The target is a volume per atom of 13.18 Å³, within 0.60 Å³. The candidates are 10 crystals of two elements. Each is calculated in turn with rev-vdW-DF2 in Quantum ESPRESSO. For every candidate, the mean atomic mass is already known. It is listed below.

```
candidate        mean atomic mass (u)
GeBr4 (P2_1/c)                   78.4
GeTe (Pnma)                     100.1
FeS (P4/nmm)                     44.0
InSe (P6_3/mmc)                  96.9
SiGe3 (Imm2)                     61.5
GaSe (P6_3mc)                    74.3
MoO3 (Cmcm)                      36.0
PbF2 (Pnma)                      81.7
HgF (I4/mmm)                    109.8
HS (P4_12_12)                    16.5
```

Earlier results for crystals of two elements show a pattern. Those with a higher mean atomic mass mostly have a larger volume per atom. This guides the choice. The first calculation is for GeTe. It yields 27.23 Å³. Too high. The next candidate needs a lower mean atomic mass. We take FeS, at 44.0 u. The result is 15.97 Å³. The linear estimate from the last two results is a mean atomic mass of about 30.1 u. The closest remaining candidate is MoO3, with 36.0 u. Its result is 12.81 Å³. The result meets 13.18 Å³. So this crystal is the answer.